Which biaxial strain in its plane gives Ge2Bi2Se5 (single layer) an electron affinity of 4.95 eV, within 0.01 eV? Runs with PBEsol in GPAW settle it. You can run the calculation at -0.5, 0, +0.5 and +1 %, but at no other setting.

A first calculation at 0 % yields 4.88 eV.

The value falls short of the target. To find the direction, a second run is made at -0.5 %. It gives 4.80 eV.

A linear estimate based on the last two runs gives about +0.44 %. The closest setting available is +0.5 %, with 4.95 eV.

The result is close enough to 4.95 eV, and the search ends here.